### The density of Ca4SbBr2N (I-4m2) as a function of pressure

We search for the pressure that brings the density of Ca4SbBr2N (I-4m2) to 3.999 g/cm³, with a tolerance of 0.020 g/cm³. Each run uses PET-OMAD-S in UPET 0.3.1. The calculations can be set up for the following settings and no others: 0, 1, 2, 3 and 4 GPa.

Starting at 3 GPa gives 3.931 g/cm³. It is known that pressure raises the density. The value so far is too low, so the next run uses 4 GPa, with a result of 4.005 g/cm³. The deviation from the target of 3.999 g/cm³ is within the tolerance, so no further runs are needed.